Finding the pressure that gives ZrPbSeO2 (P4/mmm) a chosen lattice parameter a

My aim was to find the pressure for which the lattice parameter a of ZrPbSeO2 (P4/mmm) comes to 4.136 Å with an accuracy of 0.003 Å. I did this with PET-OMat-S in UPET. I could only run the calculations at 0, 2.5, 5 and 7.5 GPa.

The first calculation was at 0 GPa, and the result was 4.181 Å. Because pressure usually shortens the lattice parameters, and my value was too high, I tried 5 GPa next and obtained 4.137 Å. The result is within the tolerance, which ended the search after two runs.